## Finding the pressure that sets the lattice parameter a of Ni6Cu2PdSn3 (P-3m1)

Target: a lattice parameter a of 4.1931 Å ± 0.0020 Å for Ni6Cu2PdSn3 (P-3m1). Setting varied: pressure. Method: r2SCAN in the unnamed code. Runs are available only at 0, 1.5, 3, 4.5 and 6 GPa.

The first run, at 0 GPa, gives 4.2060 Å.

Because pressure usually shortens the lattice parameters, a value that is too high calls for a move toward 1.5 GPa. That run gives 4.1943 Å.

The run at 1.5 GPa gives 4.1943 Å, which meets the target. In total, two runs were needed.